**Search among crystals of space group Cm for a crystal with a specified effective electron mass**

Among 9 crystals of space group Cm, the aim was to find one with an effective electron mass of 0.382 mₑ within 0.010 mₑ. The effective electron mass was calculated for one candidate at a time with PBE in VASP 6.6.1. Previously calculated values of the band gap for the candidates are summarised below.

\begin{tabular}{lr}
\hline
candidate & band gap (eV) \\
\hline
HfTiSi8C10 & 1.0 \\
Li4SiGeSe6 & 1.6 \\
Al7InP4N4 & 0.4 \\
Ca2Mg4Bi3As & 0.5 \\
Zn7HgSe2S6 & 1.2 \\
Rb6AlInO6 & 1.9 \\
Ga3In2P5 & 0.9 \\
YAl2Ga4InN8 & 1.6 \\
Mg2Cd2TeSe3 & 1.0 \\
\hline
\end{tabular}

The choice was guided by earlier results for crystals of space group Cm, in which a larger band gap mostly went with a larger effective electron mass.

The first candidate was Li4SiGeSe6, for which the effective electron mass came out as 0.677 mₑ. Since the value exceeded the target, the next candidate had a smaller band gap. This was HfTiSi8C10 (1.0 eV), which gave 0.385 mₑ. This value agreed with the target of 0.382 mₑ within the tolerance, and the crystal was taken as the one sought.